# Finding the strain along [100] under uniaxial stress that gives Nb2CN (Imma) a chosen density

Using UPET with PET-OMat-S, we search for the strain along [100] under uniaxial stress at which Nb2CN (Imma) reaches a density of 7.746 g/cm³, within 0.004 g/cm³. Calculations are available only at the following settings: -1, -0.5, 0, +0.5 and +1 %.

We start at 0 % and obtain 7.792 g/cm³. The value so far is too high. Since stretching a crystal usually lowers its density, the next setting should lie on the side this indicates, so we try +1 %. It gives 7.746 g/cm³. The search therefore ends after two runs, since the result is within the tolerance.